In search of the right share of P replaced by As: the mean nearest-neighbour distance of InP (zinc blende)

The aim here is to find the share of P replaced by As at which InP (zinc blende) attains a mean nearest-neighbour distance of 2.571 Å, to within 0.004 Å. The answer comes from calculations with PET-MAD-S 1.6, run in UPET. Within this study, a crystal can be computed at 0, 25, 50, 75 and 100 % only.

A first calculation at 50 % yields 2.586 Å. The value exceeds the target. Since one point alone gives no direction, a further run follows at 75 %, yielding 2.599 Å. Drawing a straight line through the last two points places the target near 21 %. The run is made at 25 %, the nearest possible setting, and returns 2.571 Å. That is close enough to the target of 2.571 Å, so the search stops after three runs.